Goal: a minimum optical phonon frequency of 10 cm⁻¹ (tolerance 2 cm⁻¹) among 10 crystals of space group R3m. Method: PBE+D3(BJ) in the unnamed code, one candidate per run.

The volume per atom of each candidate is known from earlier calculations and is listed below.

<table>
<tr><th>candidate</th><th>volume per atom (Å³)</th></tr>
<tr><td>BiPTe2Se</td><td>27.06</td></tr>
<tr><td>Cd2AsCl</td><td>29.20</td></tr>
<tr><td>Cd2SbCl</td><td>32.77</td></tr>
<tr><td>Cd2PCl</td><td>27.58</td></tr>
<tr><td>ZnSnSe2</td><td>26.82</td></tr>
<tr><td>AgBiSbI</td><td>30.20</td></tr>
<tr><td>Cd2BiCl</td><td>34.24</td></tr>
<tr><td>MoSeS</td><td>18.32</td></tr>
<tr><td>GaSbTe2Se</td><td>27.08</td></tr>
<tr><td>ZrTiTe2N</td><td>19.31</td></tr>
</table>

For crystals of space group R3m, earlier results show that a larger volume per atom mostly goes with a lower minimum optical phonon frequency, and I choose the next candidate on that basis.

1. My first calculation was for ZrTiTe2N. It gave 68 cm⁻¹.
2. Since the value exceeds the target, I took ZnSnSe2, whose volume per atom is larger at 26.82 Å³. The result was 36 cm⁻¹.
3. By a linear estimate from the last two results, the target corresponds to a volume per atom near 32.92 Å³. The closest candidate left is Cd2SbCl, at 32.77 Å³. It gave 18 cm⁻¹.
4. The result is above the target. Next came Cd2BiCl, with a larger volume per atom of 34.24 Å³, which gave 10 cm⁻¹.

With this result inside the tolerance, I have found the crystal, after four runs.